### Selecting, from crystals that contain silicon, a crystal of given density

This section searches 10 crystals that contain silicon for one whose density equals 10.5 g/cm³, allowing a deviation of 0.2 g/cm³. Each candidate is calculated separately in UPET 0.3.1 with PET-OMat-S.

The mean atomic mass of each candidate is already known and is listed in the following table.

| candidate | structure | mean atomic mass (u) |
|---|---|---|
| MnFeRhSi | F-43m | 60.44 |
| Ti3Ni3SiGe2 | P-62m | 54.78 |
| Ti2SiC | R-3m | 33.96 |
| Co2RuSi | Heusler | 61.76 |
| CoNi2Si6 | Cmcm | 38.31 |
| Si6GeSn | Amm2 | 44.98 |
| PdRuSi2 | Pmn2_1 | 65.91 |
| PdPtSiSn | Pmc2_1 | 112.07 |
| Ta2SiC | P4/mmm | 100.50 |
| SiGeSn2 | C2/m | 84.53 |

As earlier results for crystals that contain silicon show, those with a higher mean atomic mass mostly have a higher density as well, and this relationship informs the order in which candidates are examined.

Starting with MnFeRhSi, the calculated density is 8.3 g/cm³. Since the result falls short of the target, the next candidate is chosen with a higher mean atomic mass. This is PdRuSi2, with a mean atomic mass of 65.91 u, and its calculation yields 7.7 g/cm³. The result for PdRuSi2 moved away from the target, contrary to the rule of thumb, which shows that the mean atomic mass is not the only factor. To raise the result, a candidate with a higher mean atomic mass is selected, namely SiGeSn2 (84.53 u). It yields 4.9 g/cm³. The value obtained for SiGeSn2 moved in the wrong direction, indicating that the mean atomic mass is not all that governs the result. To raise the result, a candidate with a higher mean atomic mass is selected, namely PdPtSiSn (112.07 u). It yields 10.4 g/cm³. The result matches the target of 10.5 g/cm³ within the tolerance, so this crystal is identified as the one sought.